Runs with CHGNet 0.3.0 in the chgnet package determine at which pressure the lattice parameter b of TiCrCN (Cm) equals 2.9465 Å, within 0.0010 Å. The available runs cover 0, 1.5, 3 and 4.5 GPa and no other settings.

A first run at 1.5 GPa returns 2.9603 Å. Because pressure usually shortens the lattice parameters, a result that is too high points to 4.5 GPa as the next setting. That run gives 2.9468 Å. That is within the tolerance, which ends the search after two runs.